## Zr10Al3Sb3 (P-62m): finding the biaxial strain in the (0001) plane that gives the wanted in-plane stress

At what biaxial strain in the (0001) plane does the in-plane stress of Zr10Al3Sb3 (P-62m) reach 2.08 GPa, within 0.40 GPa? We answer this with SevenNet-l3i5 calculations in SevenNet. Pick from -2.4, -1.2, +1.2 and +2.4 %. Those are the only settings we can run.

We start at +2.4 %. The result is 3.79 GPa.

The last value was too high. Since more stretching needs more tensile stress, the right move is toward +1.2 %. The result there is 1.92 GPa.

That falls within the tolerance. We are done after two runs.

Between the runs, interpolation gives about +1.30 % for exactly 2.08 GPa.